Which of these 12 crystals of four elements reaches a transverse speed of sound of 1.7 km/s, to within 0.1 km/s? Candidates were calculated one by one, PET-OMat-S in UPET 0.3.1.

Candidates with their known mean atomic mass:

| candidate | mean atomic mass (u) |
|---|---|
| Cd4TeSe2S (P1) | 95.9 |
| HfTaNb2N4 (P2/m) | 75.2 |
| TiWMoC2 (R3m) | 70.3 |
| Cs2ZrZn3F12 (R-3m) | 43.4 |
| Zr4HfC2N3 (R-3m) | 60.9 |
| Ba2CuWSe6 (I4/m) | 99.6 |
| HfTaAlN3 (P3m1) | 71.4 |
| Hf2TiCrN4 (P-3m1) | 64.1 |
| Ir2RuWO8 (Cmmm) | 66.4 |
| Na2WSnO6 (R-3) | 44.5 |
| Ti2Ni2SiGe (P2_1/m) | 52.3 |
| Cu2HgGeTe4 (I-42m) | 113.8 |

The choice is guided by earlier results for crystals of four elements, where a higher mean atomic mass mostly came with a lower transverse speed of sound.

First candidate: Ba2CuWSe6, with a transverse speed of sound of 1.4 km/s. Below target, so the next candidate has a lower mean atomic mass: HfTaNb2N4 at 75.2 u. It gives 2.8 km/s. A linear estimate through the last two runs gives about 94.4 u in mean atomic mass. The closest candidate not yet run is Cd4TeSe2S, at 95.9 u. It gives 1.7 km/s. This crystal meets the target within the tolerance. Total: three runs.